Goal: among 11 films that contain aluminium, one with a minimum direct gap of 1.425 eV, within 0.060 eV. The minimum direct gap is calculated per candidate with r2SCAN in the unnamed code. Known values of the mean nearest-neighbour distance from earlier calculations are given for all candidates in the table below.

| candidate | crystal structure | film | mean nearest-neighbour distance (Å) |
|---|---|---|---|
| AlGa2SbAs2(11-20) | P3m1 | 6.2 Å | 2.48 |
| AlGaIn3Sb5(11-20) | R3m | 6.8 Å | 2.74 |
| AlGaAsN(11-20) | P3m1 | 5.4 Å | 1.99 |
| Li3AlGa2Se3S3(010) | Cm | 5.5 Å | 2.35 |
| Al3InSb3As(11-20) | R3m | 17.3 Å | 2.59 |
| Al2SiGeO7(010) | Cm | 3.9 Å | 1.75 |
| GaAlAs2(11-20) | P3m1 | 8.0 Å | 2.42 |
| Al4GaAsP4(11-20) | R3m | 3.9 Å | 2.30 |
| Al3In3SbAs3P2(10-10) | P31m | 18.6 Å | 2.47 |
| Al2CuAgTe4(100) | I-42m | 15.2 Å | 2.58 |
| AlGaBAs3(11-20) | P3m1 | 9.6 Å | 2.24 |

Earlier results for films that contain aluminium suggest a rule. Those with a larger mean nearest-neighbour distance mostly show a smaller minimum direct gap, and this steers the choice.

We start with Al2CuAgTe4(100) and obtain a minimum direct gap of 0.911 eV. The result falls short of the target. We pick a crystal with a smaller mean nearest-neighbour distance, Li3AlGa2Se3S3(010) at 2.35 Å, and obtain 2.044 eV. Drawing a straight line through the last two results gives a mean nearest-neighbour distance of about 2.48 Å for the target. Next, then, is AlGa2SbAs2(11-20) (2.48 Å), with 0.600 eV. A straight line through the last two results puts the target at a mean nearest-neighbour distance of about 2.41 Å. Of those left, GaAlAs2(11-20) comes nearest (2.42 Å), and it gives 2.068 eV. The last two results, joined by a straight line, point to a mean nearest-neighbour distance near 2.45 Å. Running Al3In3SbAs3P2(10-10), whose mean nearest-neighbour distance of 2.47 Å is the nearest among those left, gives 1.393 eV. With this result the target of 1.425 eV is met, and the search among the crystals is complete.